## Searching crystals of space group P6_3/mmc for a target Debye temperature

Which of 15 crystals of space group P6_3/mmc has a Debye temperature of 313.8 K, within 20.0 K? The Debye temperature is calculated for one candidate at a time with MACE-MPA-0 in MACE. The table below lists the mean nearest-neighbour distance of each candidate, taken from earlier calculations.

| candidate | mean nearest-neighbour distance (Å) |
|---|---|
| CsTaCl3 | 2.755 |
| La2MgPb | 3.041 |
| In2CuSn3 | 2.868 |
| Nb2SiAs | 2.546 |
| Ti4Al3C6 | 2.071 |
| AlW4C3 | 2.212 |
| Cu3Ir | 2.603 |
| In2Cd2O5 | 2.191 |
| BaAl2P2 | 2.612 |
| GaCuO2 | 1.909 |
| YScO3 | 2.118 |
| Ti2InGe | 2.613 |
| SrO | 2.504 |
| GdTlHg | 3.095 |
| Cr2AlGe | 2.585 |

Previous results for crystals of space group P6_3/mmc point to a common trend, in which candidates with a larger mean nearest-neighbour distance mostly have a lower Debye temperature. This trend is used to pick the next candidate.

The search begins with Ti4Al3C6, which gives 873.4 K.

To bring the value down, the next candidate should have a larger mean nearest-neighbour distance. The choice is GdTlHg, at 3.095 Å, which gives 150.4 K.

The last two results, joined by a straight line, meet the target at a mean nearest-neighbour distance of about 2.864 Å. Of the remaining crystals, In2CuSn3 (2.868 Å) is closest. It gives 143.6 K.

The result for In2CuSn3 moved away from the target, against the rule of thumb, so the mean nearest-neighbour distance is not all that decides the outcome. The search continues. Because the value is too low, the search turns to Nb2SiAs, which has a smaller mean nearest-neighbour distance (2.546 Å). The calculation gives 430.8 K.

From the last two points, a straight line predicts a mean nearest-neighbour distance of roughly 2.677 Å. The nearest remaining crystal is Ti2InGe, with 2.613 Å. It yields 269.5 K.

Since the value is too low, a candidate with a smaller mean nearest-neighbour distance is chosen next. This is Cr2AlGe, whose mean nearest-neighbour distance is 2.585 Å, and its result is 302.0 K.

The search is complete after six runs, because this crystal matches the target within the tolerance.